Screening films that contain palladium by work function

The goal is a work function of 4.5 eV, within 0.1 eV. There are 11 films that contain palladium to choose from, and each is calculated with PBE in the unnamed code only when needed. Earlier calculations give the mean nearest-neighbour distance of each candidate, listed in the table below.

| candidate | crystal structure | film | mean nearest-neighbour distance (Å) |
|---|---|---|---|
| Zn2AuPd(110) | Heusler | 6.6 Å | 2.6664 |
| Sr4PdPb(100) | Pmn2_1 | 10.7 Å | 3.1219 |
| LaPd3(111) | Cu3Au type | 4.9 Å | 2.8531 |
| FePd3(110) | Pmmm | 4.5 Å | 2.5853 |
| LiAuPd(001) | – | 12 Å, Li at the surface | 2.6558 |
| AuPdSn2(11-20) | – | 8 Å, Sn at the surface | 2.7473 |
| PdPtF6(11-20) | R-3 | 5.3 Å | 1.9288 |
| NiPdSiGe(010) | Pmn2_1 | 5.7 Å | 2.3735 |
| PdBi2(010) | C2/m | 8.7 Å | 2.7942 |
| Cd2Ag15Pd3(100) | – | 10 Å, Cd at the surface | 2.8652 |
| CuPd3Sn4(10-10) | P-3m1 | 3.6 Å | 2.6013 |

For films that contain palladium, the mean nearest-neighbour distance and the work function mostly move in opposite directions in earlier results, with a larger mean nearest-neighbour distance going with a smaller work function. The choice below follows this.

1. The first candidate is LiAuPd(001), with a work function of 2.7 eV.
2. With the value below the target, NiPdSiGe(010) is chosen for its smaller mean nearest-neighbour distance of 2.3735 Å. It yields 4.7 eV.
3. With the value above the target, FePd3(110) is chosen for its larger mean nearest-neighbour distance of 2.5853 Å. It yields 5.0 eV.
4. The result for FePd3(110) moved away from the target, against the rule of thumb, so mean nearest-neighbour distance is not all that counts. The search goes on. Since the result is too high, we pick a crystal with a larger mean nearest-neighbour distance, namely CuPd3Sn4(10-10) (2.6013 Å), and get 4.4 eV.

Here the search ends, since this is the crystal we wanted.